Uniaxial stress of SiO2 (P4_32_12) as a function of strain along [100] under uniaxial stress

For SiO2 (P4_32_12), the uniaxial stress depends on strain along [100] under uniaxial stress. Which value gives 0.72 GPa, within 0.07 GPa? PBEsol calculations in Quantum ESPRESSO 7.5 decide. The choice of settings is fixed. Calculations can be done at -1.5, -0.75, +0.75 and +1.5 %, and at no other values.

The search begins at +0.75 %, with a result of 0.49 GPa.

We know that more stretching needs more tensile stress. The current value is too low. This points to +1.5 % as the next setting. The result is 0.85 GPa.

So no available setting works. The neighbours +0.75 % and +1.5 % bracket 0.72 GPa, but both results fall outside the tolerance. +1.5 % is closest, with 0.85 GPa. A straight line through the two results meets the target at roughly +1.23 %.